Among 12 crystals that contain molybdenum, I looked for one with a Debye temperature of 921.7 K, within 20.0 K. I calculated the Debye temperature with PET-OMat-S in UPET, one candidate at a time.

The table below gives the known mean atomic mass of every candidate.

```
candidate   structure  mean atomic mass (u)
MnMoP2          P-3m1                    53
W6Mo             C2/m                   171
Nb5WMo4        P4/mmm                   103
TiNb2MoN4        P3m1                    48
Zr3MoN4          Cmmm                    53
Co2NiMo2       I4/mmm                    74
Nb4MoCN4          R3m                    54
Zr2TiMoB8        Pmmm                    34
RuMo           P4/mmm                    99
InMo4Se8        F-43m                    87
Zr2Ti3MoN6         Cm                    42
MoSiC2           P3m1                    37
```

In my earlier results for crystals that contain molybdenum, those with a higher mean atomic mass mostly have a lower Debye temperature. I used this to guide the choice, but only within crystals that contain molybdenum.

For the first candidate, InMo4Se8, I obtained 263.1 K. That is too low, so I moved to a crystal with a lower mean atomic mass: Zr2TiMoB8, at 34 u. It gave 914.1 K. That matches the target of 921.7 K within the tolerance, which makes this crystal the one sought. The search took two runs.